**Search among films that contain carbon by electron affinity**

Calculations with PBEsol in CP2K 2026.2, done for one candidate at a time, are used to find which of 12 films that contain carbon has an electron affinity of 3.3 eV, within 0.1 eV. Geometries come from an earlier relaxation with r2SCAN.

For each candidate, earlier calculations provide the band gap:

| candidate | crystal structure | film | band gap (eV) |
|---|---|---|---|
| HfSiC2(11-20) | R3m | 8.3 Å | 0.74 |
| LiBC(11-20) | P6_3/mmc | 5.5 Å | 0.76 |
| NbSi3C4(11-20) | R3m | 6.3 Å | 0.25 |
| YCN(010) | C2/m | 7.4 Å | 0.32 |
| RbSrCO3F(11-20) | P-6m2 | 13.2 Å | 3.63 |
| LiHC2O2(010) | P-1 | 9.4 Å | 2.98 |
| KSeCN(010) | Pbcm | 13.4 Å | 3.60 |
| BaMgC2O6(11-20) | R-3m | 10.1 Å | 3.79 |
| HfSi2C3(110) | Cmc2_1 | 14.9 Å | 0.41 |
| Li2CN2(100) | I4/mmm | 3.7 Å | 3.74 |
| Si2GeSnC2(100) | I-4m2 | 3.5 Å | 0.43 |
| Ba2Li2CS(11-20) | P-6m2 | 6.2 Å | 0.28 |

Guiding the choice is a trend seen in earlier results for films that contain carbon: a larger band gap mostly goes with a smaller electron affinity.

1. The first candidate is NbSi3C4(11-20), with an electron affinity of 4.3 eV.
2. This is too high, so a crystal with a larger band gap comes next: LiHC2O2(010), whose band gap is 2.98 eV. It gives 3.3 eV.

The target of 3.3 eV is met within the tolerance by this crystal, and no further candidates are needed.